Among 13 crystals of two elements, I searched for one with a minimum direct gap of 3.088 eV, within 0.100 eV. The calculations used PBE+D3 in Quantum ESPRESSO, one candidate per run. I took structures that had already been relaxed with PBE+D3(BJ).

For all candidates, the mean atomic mass is known beforehand:

| candidate | mean atomic mass (u) |
|---|---|
| SO2 (Pmc2_1) | 21.4 |
| CdCl2 (CdI2 type) | 61.1 |
| CdI2 (R-3m) | 122.1 |
| InSe (R3m) | 96.9 |
| SiS2 (P2_1/c) | 30.7 |
| SiS2 (I-42d) | 30.7 |
| InTe (P-6m2) | 121.2 |
| Sb2S3 (R-3m) | 67.9 |
| SbBr3 (C2/m) | 90.4 |
| SeO2 (Pmc2_1) | 37.0 |
| AuBr (I4_1/amd) | 138.4 |
| CaSe2 (I4/mmm) | 66.0 |
| TeO2 (Pmc2_1) | 53.2 |

Among crystals of two elements, a higher mean atomic mass mostly goes with a smaller minimum direct gap. That is what earlier results show. It guided my choice here. I started with SbBr3, which gives 2.185 eV. The value is too low. Next came CaSe2, with a lower mean atomic mass of 66.0 u. That gives 0.406 eV. CaSe2 took the result further from the target. That shows the mean atomic mass is only a rough guide. Since the value is below the target, we move to a lower mean atomic mass and take SiS2 (P2_1/c), whose mean atomic mass is 30.7 u. The result is 3.103 eV. That matches the target of 3.088 eV. The search ends with this crystal, after three runs.